## Tuning the in-plane stress of InTlAsBr (Fmmm) through the biaxial strain in the (100) plane

We search for the biaxial strain in the (100) plane that gives InTlAsBr (Fmmm) an in-plane stress of -0.86 GPa within 0.08 GPa. The in-plane stress is calculated with PBEsol in GPAW 26.7.0. Only the settings -2, -1, +1 and +2 % are available for calculation.

At +2 %, the first run yields 0.73 GPa. The last result was too high. The relevant physical fact is that more stretching needs more tensile stress. Accordingly, +1 % was chosen next. This run gave 0.37 GPa. A linear estimate from the last two runs places the target near -2.4 %. The run at -2 %, the nearest available setting, gives -0.81 GPa. The deviation from -0.86 GPa is within the tolerance. In total, the search took three runs.